# Adjusting thickness of a hydrogen-capped film with (11-20) faces to obtain a given band gap for Si (P6_3/mmc)

The question is at which thickness of a hydrogen-capped film with (11-20) faces the band gap of Si (P6_3/mmc) reaches 2.994 eV, within 0.100 eV. I answer it with PBEsol calculations in the unnamed code. My calculations are restricted to the settings 3.8, 7.7, 11.5 and 15.3 Å, so I cannot evaluate any value in between.

I begin with a run at 11.5 Å and obtain 1.060 eV. This is too low. With only one run, I cannot tell which way to go, so I try 3.8 Å next. It gives 2.987 eV. This is within the tolerance, so I stop here.